Matching a target effective hole mass within crystals that contain scandium

The question here is which of 13 crystals that contain scandium has an effective hole mass of 1.000 mₑ, within 0.070 mₑ. We calculate the effective hole mass for one candidate at a time with PBE in CP2K. These calculations start from structures that had already been relaxed with PBEsol. Earlier calculations give the band gap for each candidate:

```
candidate    structure  band gap (eV)
Sc4ZrHfO10        Amm2          4.516
ScAlGaInSe6         R3          0.563
Sc2Al3Ga3N8         Pm          2.862
ScAlBi2O6         I4/m          1.060
YScTaNbO8           P2          3.761
LuScSi2O7           C2          4.757
Sc2Al2InN5        R-3m          1.422
Sc4GaN5           R-3m          0.354
LaScS3            Pnma          1.733
YSc3O6              R3          4.296
ScGa2InO6        P-3m1          2.158
Sc3Zn2AlO8        R-3m          3.344
Sc4Al3N7          Immm          0.481
```

In earlier results for crystals that contain scandium, the crystals with a larger effective hole mass were mostly the ones with a larger band gap, so we use the band gap to guide the search.

Our first calculation is for Sc4GaN5. The result is 0.662 mₑ.

That is too low. The next candidate, ScAlBi2O6, has a larger band gap (1.060 eV) and gives 1.008 mₑ.

This crystal meets the target of 1.000 mₑ within the tolerance, and the search ends.